## Searching crystals of three elements for a wanted band gap

The question is which of 12 crystals of three elements has a band gap of 0.684 eV, within 0.060 eV. It is answered by calculating the band gap of the candidates one by one, with rSCAN in GPAW. The crystal structures used here had been relaxed beforehand with a different method, r2SCAN+D3(BJ). The mean atomic mass of each candidate is already known and is listed in the following table.

| candidate | mean atomic mass (u) |
|---|---|
| Al2TeSe (R3m) | 65.13 |
| ZrHfSe4 (P2/c) | 97.60 |
| Ga3In5Te8 (P3m1) | 112.75 |
| Ga2TeSe (P6_3mc) | 86.50 |
| GaIn3Se4 (Pm) | 91.26 |
| PtSeS (P3m1) | 102.04 |
| Al2SeS (P-3m1) | 41.25 |
| ScB5N6 (P-62m) | 15.25 |
| NbMo3Se8 (Pmm2) | 84.38 |
| GaIn3S4 (Cm) | 67.80 |
| Ga2SeS (P-3m1) | 62.62 |
| ScAlSe3 (P3m1) | 61.77 |

From earlier results it is known that, for crystals of three elements, the band gap is mostly smaller when the mean atomic mass is higher. This rule, which is limited to crystals of three elements, is followed here.

To begin with, the band gap of Ga2TeSe is calculated. It is 0.883 eV. The result lies above the target. For this reason ZrHfSe4 is taken next, as its mean atomic mass is higher (97.60 u). A value of 0.672 eV is obtained. This result lies within the tolerance, and the search among the crystals is stopped here after two runs.